**On the biaxial strain in the (001) plane required for a given density in Re3B (Cmcm)**

The aim is to find the biaxial strain in the (001) plane at which Re3B (Cmcm) has a density of 18.77 g/cm³, to within 0.01 g/cm³. Calculations were carried out with CHGNet 0.3.0 in the chgnet package. The setting may take the values -2.25, -1.5, -0.75 and 0 % and no others.

The value obtained at 0 %, the starting point, is 18.73 g/cm³. The result up to this point is too low. Given that stretching a crystal usually lowers its density, the setting −1.5 % is taken next, and it gives 18.81 g/cm³.

Fitting a straight line to the two most recent points suggests about −0.75 %. The closest setting that can be used is −0.75 %, where the result is 18.77 g/cm³. The result is within the tolerance, so no further runs are needed. The search required three runs in total.